We look for a crystal with a band gap of 5.174 eV, allowing 0.080 eV, among 8 crystals that contain oxygen. One candidate at a time is calculated with PBEsol+U in FLEUR MaX-R8.1. All structures were first relaxed with PBEsol. Only then were the listed properties calculated, with a different method.

The table below lists each candidate with its mean atomic mass, which is known in advance.

| candidate | structure | mean atomic mass (u) |
|---|---|---|
| CdAl2O4 | spinel | 32.91 |
| BaSrNiMoO6 | F-43m | 47.56 |
| Sr2NiMoO6 | Fm-3m | 42.59 |
| MnO | R-3m | 35.47 |
| ZnAl2O4 | spinel | 26.19 |
| Ba2NiMoO6 | Fm-3m | 52.53 |
| Al2CoO4 | spinel | 25.27 |
| MgAl2O4 | spinel | 20.32 |

To choose among the candidates, we use what earlier results for crystals that contain oxygen show: a higher mean atomic mass mostly comes with a smaller band gap.

The first calculation, for MnO, gives a band gap of 1.853 eV. Because this is too low, we try MgAl2O4, which has a lower mean atomic mass (20.32 u), and obtain 5.216 eV. This crystal is the one that was looked for, so the search ends here.